We want the biaxial strain in the (100) plane at which Ni3Cu3Sn2 (Pmm2) has a volume per atom of 13.19 Å³, within 0.02 Å³. To find it, runs are made with PBEsol in VASP. A run may be requested at 0, +1, +2 and +3 %, but not at any other setting.

A first calculation at 0 % yields 13.04 Å³.

As things stand the result is too low. We know that stretching a crystal usually gives it more volume, and this points towards +1 %. That setting gives 13.18 Å³. Since this is close enough to 13.19 Å³, the search ends at this point.